## Choice of biaxial strain in the (0001) plane for a target in-plane stress in Co (hcp)

The biaxial strain in the (0001) plane at which the in-plane stress of Co (hcp) equals −9.8 GPa, to within 0.9 GPa, is found by calculations in MACE with MACE-MPA-0. The calculations are restricted to the settings -2, -1, +1 and +2 %.

First run: +1 %, result 3.8 GPa. The value so far is too high. Since more stretching needs more tensile stress, the next run uses −2 %. It gives −10.0 GPa. The tolerance is met, so no further run is needed. The interpolated setting for exactly −9.8 GPa is about −1.96 %.